Target volume per atom for AlNi2Ag (F-43m) through adjustment of the pressure

Using PBEsol in GPAW 26.7.0, we look for the pressure at which the volume per atom of AlNi2Ag (F-43m) equals 12.72 Å³ to within 0.04 Å³. We can run the calculation at 0, 3, 6 and 12 GPa, and at no other setting.

We start at 3 GPa and obtain 12.49 Å³. The result so far is too low, and pressure lowers the volume per atom. On that basis the search continues with 0 GPa, which returns 12.70 Å³. This meets the target of 12.72 Å³ within the tolerance, so no further runs are needed.